Problem: which of 11 crystals that contain lead has a band gap of 0.8 eV, within 0.1 eV? The band gap is calculated with mBJ in VASP, one candidate at a time. The structures used here are those relaxed with PBEsol. For each candidate, the mean atomic mass is already available:

| candidate | mean atomic mass (u) |
|---|---|
| SrTi2PbO6 (Amm2) | 49 |
| Sn3PbS4 (Pm-3m) | 86 |
| Hf2TiPb3O9 (P3m1) | 78 |
| Ti2SnPb3O9 (P4/mmm) | 65 |
| CaHfTiPbO6 (Pm) | 57 |
| Sr2TiPbO6 (I4/m) | 53 |
| Pb3Se2S (P-3m1) | 135 |
| PbS (rock salt) | 120 |
| ZrHfPb2O6 (I4/m) | 78 |
| Sr2ZrPbO6 (P4/m) | 57 |
| Pb5Te2Se2S (Imm2) | 148 |

The choice is guided by earlier results for crystals that contain lead: in these, a higher mean atomic mass mostly comes with a smaller band gap.

PbS is calculated first and gives 1.0 eV. To lower the result, Pb3Se2S is taken next, with a higher mean atomic mass of 135 u. It gives 0.9 eV. The tolerance is met, and the search ends with this crystal.